Objective: a mean nearest-neighbour distance of 2.0497 Å ± 0.0010 Å for HfB2 (P6/mmm), reached by adjusting the share of Hf replaced by Zr. Method: PBE, run in ABINIT 10.8.3. Calculations are restricted to the settings 0, 33.3, 66.7 and 100 %.

Starting at 100 %, the result is 2.0702 Å. Setting 33.3 % was chosen next. The first run, at the end of the available range, had given a value above the target, which leaves only settings on one side. The run with 33.3 % gives 2.0542 Å. A straight line through the last two runs reaches the target at about 15 %. The nearest available setting, 0 %, gives 2.0499 Å. This agrees with the target within tolerance, which ends the search.